Among 9 crystals of space group Im-3, we are looking for a maximum atomic spin moment of 6.81 μB, within 0.08 μB, calculating one candidate after another with PBE+U in VASP 6.6.1. From previous calculations we know the volume per atom for every candidate. Here they are:

```
candidate    volume per atom (Å³)
LiMn3Cr4O12                  10.2
LaCo3Rh4O12                  10.6
Mn3CdCo4O12                   9.9
NaMn3Cr4O12                  10.3
KMn3Cr4O12                   10.4
Mn7PbO12                     10.8
Eu12Co6Pb                    30.6
YCr4Ni3O12                   10.1
YCo3Ni4O12                    9.7
```

For crystals of space group Im-3, past results suggest that a larger maximum atomic spin moment usually comes with a larger volume per atom. We pick candidates with that in mind.

The search opens with YCr4Ni3O12. Its maximum atomic spin moment is 2.81 μB. The value is too low, so we went for Mn7PbO12, which has a larger volume per atom of 10.8 Å³. It gives 4.01 μB. To bring the value up to the target, we chose a crystal with a larger volume per atom, namely Eu12Co6Pb at 30.6 Å³. The result is 6.84 μB. This is the one we were looking for, found after three runs.